The aim here is to find the biaxial strain in the (001) plane at which PrPdSb2 (P4/nmm) has a mean nearest-neighbour distance of 2.910 Å, give or take 0.002 Å. Each run uses PBEsol in VASP. Runs can be done only at -1.6, 0, +0.8 and +1.6 %, and at no other settings.

The search opens with a run at 0 %. The result is 2.921 Å. The current value is too high. It is known that stretching a crystal usually moves its atoms apart, so −1.6 % is the sensible next setting. It gives 2.911 Å. That is within tolerance of the target, so the search stops here after two runs.